The goal is a transverse strain of -0.28 % for GaIn3Se4 (P3m1), give or take 0.06 %. The question is what strain along [1-100] under uniaxial stress gets there. We use PBE+D3(BJ) calculations in the unnamed code to find out. Runs were possible at a fixed set of settings only. These were -2.4, -1.2, +1.2 and +2.4 %.

The search begins at -1.2 %, with a result of 0.30 %. The search tries +1.2 % next and gets -0.30 %. The reason for this choice is simple. The value was too high, and a crystal that is stretched in one direction usually shrinks across it. The target is reached, and the search ends after two runs. An interpolation between the runs puts the exact value of -0.28 % at about +1.12 %.